Searching films that contain gallium for a wanted band gap

The question is which of 12 films that contain gallium has a band gap of 0.39 eV, within 0.06 eV. It is answered by calculating the band gap of the candidates one by one, with PBE in GPAW.

For each candidate, the mean nearest-neighbour distance has been calculated before. The values are as follows.

| candidate | crystal structure | film | mean nearest-neighbour distance (Å) |
|---|---|---|---|
| Li3GaIn(11-20) | R3m | 6.9 Å | 2.75 |
| Al3Ga3Bi2SbAs3(010) | Cm | 19.2 Å | 2.55 |
| Ga2BAs3(100) | Imm2 | 3.8 Å | 2.17 |
| Ga2SiTe(11-20) | P3m1 | 4.1 Å | 2.47 |
| GaInAs2(010) | Cm | 10.5 Å | 2.53 |
| CsGaS2(001) | C2/c | 11.1 Å | 2.60 |
| ScGa(110) | CsCl type | 9.5 Å | 2.90 |
| GaAlAs2(110) | P4/mmm | 13.4 Å | 2.62 |
| AlGa3Au4(001) | – | 13 Å, Al at the surface | 2.63 |
| GaIn2Sb2As(11-20) | P3m1 | 4.5 Å | 2.64 |
| LiGaAsI(11-20) | R3m | 6.2 Å | 2.56 |
| Ga2Au(110) | antifluorite | 4.4 Å | 2.68 |

Earlier results for films that contain gallium show that those with a larger mean nearest-neighbour distance mostly have a smaller band gap. This is used to guide the choice of the next candidate.

A value of 0.00 eV is obtained for AlGa3Au4(001), the first candidate. The result lies below the target. For this reason Al3Ga3Bi2SbAs3(010) is taken next, as its mean nearest-neighbour distance is smaller (2.55 Å). A value of 0.30 eV is obtained. From the last two results, a straight line suggests a mean nearest-neighbour distance of about 2.53 Å. The candidate closest to this is GaInAs2(010), with 2.53 Å, and a value of 0.73 eV is found. Here a search is seen to end without a result. The guiding rule and the values obtained so far suggest that the wanted mean nearest-neighbour distance lies between 2.53 Å and 2.55 Å. However, no remaining candidate has a mean nearest-neighbour distance in this window, so no further run is made. The closest value, 0.30 eV, belongs to Al3Ga3Bi2SbAs3(010).